### Finding the share of Si replaced by Ge that gives ZrHfCo4Si4 (Cmmm) a chosen density of states near the Fermi level

Question: at which share of Si replaced by Ge does the density of states near the Fermi level of ZrHfCo4Si4 (Cmmm) reach 0.547 states/eV per atom, within 0.007 states/eV per atom? Calculations with LDA in VASP answer it. The accessible settings are limited to 0, 25, 50, 75 and 100 %.

A first run at 100 % yields 0.682 states/eV per atom. With the first run at the edge of the range already too high, the remaining candidates all lie on one side. The next is 75 %, with 0.652 states/eV per atom. The change was in the right direction but too small, so the next run is further on, at 50 %. It gives 0.619 states/eV per atom. The last step went the right way but not far enough. The next run, at 25 %, gives 0.584 states/eV per atom. The step helped but did not reach the target. A run further on, at 0 %, yields 0.550 states/eV per atom. That is within the tolerance. The search stops here, after five runs.